Tuning the volume per atom of BaPd2AsP (P4/mmm) by biaxial strain in the (001) plane

Calculations with PBEsol in GPAW are used to find the biaxial strain in the (001) plane at which the volume per atom of BaPd2AsP (P4/mmm) comes to 20.84 Å³, to within 0.03 Å³. Calculations are available only at 0, +1, +2 and +3 %.

A first calculation at 0 % yields 20.69 Å³.

The value obtained so far is too low. Since stretching a crystal usually gives it more volume, the next setting is +1 %, which gives 20.84 Å³. The result meets the target of 20.84 Å³ within the tolerance, so the search stops after two runs.